UPET 0.3.1 calculations with PET-MAD-S 1.6 guide the search. The target is a volume per atom of 14.046 Å³ for CoPdSi4 (R-3m), within 0.005 Å³. We vary the strain along [0001] under uniaxial stress. Only a fixed set of settings is available: -3, -2, -1 and 0 %.

The search starts at 0 %, with a result of 14.144 Å³.

Physics points the way here: stretching a crystal usually gives it more volume. With the value too high, we pick -2 %. The result is 14.073 Å³.

We draw a straight line through the last two results. It hits the target near -2.8 %. We run at -3 %, the closest setting, and get 14.049 Å³.

This meets the target of 14.046 Å³. The search ends.